This entry tracks the search for the pressure that brings the band gap of HgAsI2N (Amm2) to 1.22 eV, within 0.02 eV, using r2SCAN calculations in VASP. Before these calculations, all structures had been relaxed with rev-vdW-DF2. Keep in mind that results exist only at 0, 1.5, 3 and 6 GPa.

The first run, at 0 GPa, gives 1.36 eV.

An extreme setting was tried first. The value there is too high. Only one direction is left open. Setting 1.5 GPa is run next. It yields 1.22 eV. That counts as a match for the target, and the search ends here after two runs.